**Finding the biaxial strain in the (001) plane that gives Ga3Fe (P4_2/mnm) a chosen band gap**

Our goal: tune the biaxial strain in the (001) plane until the band gap of Ga3Fe (P4_2/mnm) comes to 0.444 eV, to within 0.001 eV. Each run is a PBE calculation done in GPAW. The list of possible settings is short: -1.5, 0, +1.5 and +3 %. Nothing outside that list can be run.

At 0 %, our first calculation comes out at 0.441 eV. The result is too low, and we need a second point to know which way to move. At +1.5 % we get 0.405 eV. Wrong direction. We turn around and try -1.5 %, which gives 0.444 eV. That falls within the tolerance, so we are done.